Finding the pressure that gives Ir (fcc) a chosen lattice parameter a

We seek the pressure at which Ir (fcc) has a lattice parameter a of 3.817 Å, to within 0.002 Å. The answer comes from PET-OMAD-S calculations run in UPET. Calculations are available only at 0, 4, 8 and 12 GPa.

A first run at 0 GPa gives 3.829 Å.

Because pressure usually shortens the lattice parameters, the search can respond to a value that is too high in a definite way. It continues with 8 GPa. That run gives 3.804 Å.

A linear estimate from the last two results points to about 3.8 GPa. The closest setting that can be used is 4 GPa. It yields 3.817 Å.

The target of 3.817 Å is thus met within the tolerance. The search ends after three runs.